Using PBE+D3(BJ) in VASP 6.6.1, we search for the biaxial strain in the (001) plane at which the maximum zone-centre phonon frequency without LO shift of Ge2CO2 (I-4m2) equals 822.0 cm⁻¹ within 2.0 cm⁻¹. Runs are possible only at -3, -2, -1 and 0 %.

Starting at -1 % gives 790.3 cm⁻¹. This falls short of the target. To learn the direction, we run at 0 % and get 774.6 cm⁻¹. The last two runs, joined by a straight line, point to about -3.0 %. The nearest setting available is -3 %, which gives 821.8 cm⁻¹. This is within tolerance of the target, so the search ends.